# Transverse speed of sound across crystals that contain indium: locating a match

One candidate at a time, PBEsol calculations in the unnamed plane-wave code give the transverse speed of sound of 14 crystals that contain indium until one reaches 1.46 km/s, within 0.10 km/s. Earlier calculations give the volume per atom of each candidate:

| candidate | volume per atom (Å³) |
|---|---|
| Y3InO6 (Pc) | 13.44 |
| In5Sb3As2 (Imm2) | 31.92 |
| Al2GaIn2P5 (R3m) | 22.29 |
| Ga3InN4 (Cm) | 12.35 |
| AlGaInAs3 (Cm) | 24.41 |
| GaIn2Bi3 (I-4m2) | 35.82 |
| AlGa3In2N6 (P31m) | 12.47 |
| ZrIn2F6 (C2/m) | 19.08 |
| AlGaIn2Se6 (R3) | 23.08 |
| Ga2In2Sb3As (Pmm2) | 29.91 |
| In2CuAg (Pmm2) | 18.65 |
| Al2In4PN5 (P3m1) | 15.08 |
| ScIn5N6 (P31m) | 15.25 |
| InAgAu2 (P3m1) | 18.23 |

Earlier results for crystals that contain indium show that a larger volume per atom mostly goes with a lower transverse speed of sound. This guides the choice. A first run on Ga2In2Sb3As returns a transverse speed of sound of 2.13 km/s. The last result is above the target, so the search moves to a larger volume per atom. GaIn2Bi3, with 35.82 Å³, gives 1.45 km/s. At 1.45 km/s, GaIn2Bi3 is close enough to 1.46 km/s. This took two runs in all.